**Finding the pressure that gives SiGeO4 (Cmmm) a chosen lattice parameter a**

We seek the pressure at which SiGeO4 (Cmmm) has a lattice parameter a of 6.042 Å, to within 0.004 Å, and we use SevenNet-l3i5 in SevenNet to find it. The calculations cover only the settings 0, 2, 4, 6 and 8 GPa.

The search opens with a run at 0 GPa. It yields 6.110 Å.

The value so far is too high. Since pressure usually shortens the lattice parameters, the next run moves to 4 GPa, which gives 6.073 Å.

A straight line through the two latest runs meets the target near 7.4 GPa. The closest setting on offer is 8 GPa. It returns 6.040 Å.

The result is close enough to the target of 6.042 Å, so no further run is needed.

For reference, the next table gathers all of these runs in the sequence in which they were performed.

| pressure (GPa) | a (Å) |
|---|---|
| 0 | 6.110 |
| 4 | 6.073 |
| 8 | 6.040 |